### Finding the biaxial strain in the (001) plane that sets the density of W3Si5Ge (Fmm2)

Task: find the biaxial strain in the (001) plane at which W3Si5Ge (Fmm2) has a density of 9.6 g/cm³, within 0.1 g/cm³. The runs use PET-MAD-S 1.6 in UPET 0.3.1. The available settings are 0, +1.5, +3 and +4.5 %, and no others.

We begin at 0 % and get 10.4 g/cm³. The value so far is too high. We know that stretching a crystal usually lowers its density. So the next setting is +3 %. It gives 9.9 g/cm³. From the last two runs, a straight line puts the target at about +4.8 %. The nearest setting is +4.5 %. There we get 9.6 g/cm³. The result is close enough to 9.6 g/cm³. The search ends after three runs.